Search over biaxial strain in the (001) plane for a prescribed minimum direct gap of OsSbSe (P2_1/c)

Using VASP with mBJ, we determined which biaxial strain in the (001) plane brings the minimum direct gap of OsSbSe (P2_1/c) to 1.428 eV, allowing a deviation of 0.003 eV. All calculations used structures that had been relaxed beforehand with PBEsol. Runs are available at 0, +0.8, +1.6 and +2.4 % and at no other settings.

At 0 %, the calculated value is 1.452 eV.

Since the first run was made at an extreme setting and the value obtained was too high, the remaining settings all lie on one side. Of these, +0.8 % is the next, and it gives 1.434 eV.

The change is in the correct direction but too small. A run at +2.4 %, further along, gives 1.339 eV.

The target therefore lies between the results at +0.8 % and +2.4 %, so +1.6 %, which lies between them, was tried next. It gives 1.427 eV.

As this falls within the tolerance, the search stops, having taken four runs in total.

An interpolation of the results places the exact target of 1.428 eV at about +1.486 %.